Which of the crystals that contain beryllium has the wanted volume per atom

There are 12 crystals that contain beryllium to choose from. The aim is a volume per atom of 19.3 Å³, within 0.6 Å³. Candidates are calculated one after the other with PBE in VASP.

The mean atomic mass of all candidates is already available. It is listed below.

```json
[
  {"candidate": "Be3Br2", "structure": "R-3c", "mean atomic mass (u)": 37},
  {"candidate": "Be6Ge", "structure": "Pm-3m", "mean atomic mass (u)": 18},
  {"candidate": "Sr3Be", "structure": "I4/mmm", "mean atomic mass (u)": 68},
  {"candidate": "BeH2", "structure": "P4_1", "mean atomic mass (u)": 4},
  {"candidate": "BeRuSe3", "structure": "cubic perovskite", "mean atomic mass (u)": 69},
  {"candidate": "BeP", "structure": "P3_2", "mean atomic mass (u)": 20},
  {"candidate": "KBe4I", "structure": "P4/mmm", "mean atomic mass (u)": 34},
  {"candidate": "Mg2BeSeO2", "structure": "P-4m2", "mean atomic mass (u)": 28},
  {"candidate": "Be2H", "structure": "P-1", "mean atomic mass (u)": 6},
  {"candidate": "BePt3", "structure": "Cu3Au type", "mean atomic mass (u)": 149},
  {"candidate": "BeTe", "structure": "Pbca", "mean atomic mass (u)": 68},
  {"candidate": "Zn3BeSe4", "structure": "Cm", "mean atomic mass (u)": 65}
]
```

Within crystals that contain beryllium, crystals with a higher mean atomic mass mostly show a larger volume per atom. This comes from earlier results. It guides which candidate we try. The first crystal tried is BeH2. The result is 9.0 Å³. The value is too low. We therefore choose a crystal with a higher mean atomic mass. That crystal is Zn3BeSe4, with 65 u. It gives 22.1 Å³. A linear estimate from the last two results points to a mean atomic mass of about 52 u. The closest remaining candidate is Be3Br2, with 37 u. Its result is 23.0 Å³. With Be3Br2, the value moved the wrong way. The rule of thumb does not hold here. The mean atomic mass alone does not decide the result. We continue. Since the result is too high, the next candidate has a lower mean atomic mass. It is Be6Ge, whose mean atomic mass is 18 u. The calculation gives 16.7 Å³. A straight line through the last two results puts the target at a mean atomic mass of about 26 u. Among the remaining candidates, Mg2BeSeO2 comes nearest, at 28 u. It gives 13.4 Å³. Against the rule of thumb, Mg2BeSeO2 moved the value away from the target. The mean atomic mass is therefore not the only thing that matters. The search proceeds. Since the result is too low, the next candidate has a higher mean atomic mass. It is KBe4I, whose mean atomic mass is 34 u. The calculation gives 19.4 Å³. This is within the tolerance of the target. This crystal is the one we were looking for.